Among 13 crystals of space group R3m that contain selenium, which one reaches a minimum direct gap of 0.89 eV, to within 0.07 eV? Candidates are calculated one by one with r2SCAN in VASP 6.6.1. For each candidate, the table below lists the mean nearest-neighbour distance from earlier calculations.

```
candidate    mean nearest-neighbour distance (Å)
In4CdP4Se                                   2.55
Cd4Te3Se                                    2.77
Sn4Se3S5                                    2.61
Ge3Sn2Te4Se                                 2.87
Mg2Zn3Se4S                                  2.44
Zn2SeS                                      2.36
ZnCdTeSe                                    2.55
Zn8Se5S3                                    2.39
ZnCd3SeS3                                   2.44
GaCdSbSe                                    2.57
Zn3CdSe3S                                   2.42
Zn6CdTe4Se3                                 2.55
Mg3Cd2Se2S3                                 2.49
```

Earlier results for crystals of space group R3m that contain selenium show that those with a larger mean nearest-neighbour distance mostly have a smaller minimum direct gap. This guides the choice of the next candidate.

GaCdSbSe is calculated first and gives 0.56 eV. The result is below the target. I turn to a crystal with a smaller mean nearest-neighbour distance, Mg3Cd2Se2S3 (2.49 Å), which gives 2.38 eV. Above target. The next choice is In4CdP4Se, with a larger mean nearest-neighbour distance of 2.55 Å, giving 0.87 eV. So this is the crystal that fits the target of 0.89 eV. The search ends after three runs.